Calculations with PET-MAD-S 1.6 (UPET 0.3.1) were used to establish which biaxial strain in the (0001) plane brings the density of BaSrPt10 (P6/mmm) to 16.301 g/cm³, with a tolerance of 0.040 g/cm³. Runs are restricted to -2, -1, 0, +1 and +2 %.

Starting at 0 %, the calculation yields 15.886 g/cm³. Given that stretching a crystal usually lowers its density, and that the value so far is too low, the next setting is −2 %. It gives 16.288 g/cm³. Since this is within the tolerance, no further runs are needed, and the search is complete after two runs.